# Finding the pressure that gives BaO (rock salt) the wanted minimum direct gap

The goal is a minimum direct gap of 2.007 eV for BaO (rock salt), with a tolerance of 0.020 eV, and the setting we vary is the pressure. Each run is a TPSS calculation in VASP 6.6.1. We can only run the calculation at a fixed set of settings, namely 0, 2, 4 and 8 GPa.

Starting at 0 GPa, the result is 2.098 eV. So the opening run was at the edge of the range, and it gave too high a value. There is no room to go further out, which means every remaining candidate is on one side. We take 2 GPa next and get 2.002 eV. That is within the tolerance, so the search ends here, after two runs. If we interpolate between the runs, exactly 2.007 eV would come at about 1.90 GPa.